Biaxial strain in the (001) plane needed for a chosen band gap in CsPbCl3 (cubic perovskite)

The aim here is to find the biaxial strain in the (001) plane at which CsPbCl3 (cubic perovskite) has a band gap of 2.31 eV, give or take 0.01 eV. Each run uses r2SCAN in VASP. For this, the options are -1, -0.5, 0, +0.5 and +1 %, with nothing outside that list.

Run one is at 0 % and comes out at 2.46 eV. That is above the target, and a single run does not show which way to move, so a second run is made at +0.5 %. It gives 2.48 eV. That moved away from the target. Turning to the other side, the run at −0.5 % gives 2.39 eV. Using a straight line through the two latest runs, the estimate is about −1.39 %. The nearest setting available is −1 %. Result: 2.31 eV. Close enough to 2.31 eV, so no further runs are needed.